A search was made among 11 films that contain copper for a surface energy of 0.97 J/m², within 0.07 J/m², with each candidate calculated in turn using PET-OMAD-S in UPET 0.3.1.

The following table records the mean nearest-neighbour distance of the candidates, taken from calculations made earlier.

| candidate | crystal structure | film | mean nearest-neighbour distance (Å) |
|---|---|---|---|
| CuBr(110) | zinc blende | 11.9 Å | 2.364 |
| Cu2AuSn(100) | Ama2 | 8.7 Å | 2.610 |
| Ti2CuAg(110) | P4mm | 8.9 Å | 2.598 |
| CuSn(10-10) | NiAs type | 3.6 Å | 2.536 |
| Cu2SnS3(010) | Cc | 5.7 Å | 2.266 |
| Cu2AsBr(11-20) | P3m1 | 7.1 Å | 2.311 |
| Al2CuRu(110) | Cmme | 8.7 Å | 2.489 |
| SrCuP(11-20) | P6_3/mmc | 6.2 Å | 2.495 |
| Al6Cu3Ir(11-20) | P3m1 | 8.3 Å | 2.454 |
| CuCl(110) | zinc blende | 3.8 Å | 2.196 |
| CuAg2Sn(010) | P2_1/m | 6.8 Å | 2.712 |

Among films that contain copper, a larger mean nearest-neighbour distance had been found mostly to go with a higher surface energy in earlier results. The search made use of this trend.

1. The first candidate was CuCl(110), whose surface energy came out as 0.10 J/m².
2. To raise the result, a candidate with a larger mean nearest-neighbour distance was selected, namely CuBr(110) (2.364 Å). It gave −0.04 J/m².
3. The outcome for CuBr(110) did not follow the rule of thumb, showing that the mean nearest-neighbour distance was only a partial guide, and the search continued. Being too low, the result led to the choice of Cu2AuSn(100), a crystal with a larger mean nearest-neighbour distance of 2.610 Å, which yielded 0.98 J/m².

This crystal satisfied the requirement of 0.97 J/m², and the search closed after three runs.